The question here is at which pressure the mean nearest-neighbour distance of Pb3SeO6 (Cmcm) reaches 1.993 Å, within 0.001 Å. We answer it with calculations using rVV10 in the unnamed code. Keep in mind that runs exist for 0, 1.5, 3 and 6 GPa only.

A first calculation at 0 GPa yields 2.002 Å. Given that the value is too high and that pressure usually brings the atoms closer together, the appropriate next setting is 1.5 GPa. It yields 1.997 Å. Drawing a straight line through the last two results, we expect the target at about 2.7 GPa. The run at 3 GPa, the nearest setting we can use, gives 1.993 Å. This is within the tolerance, so the search stops here.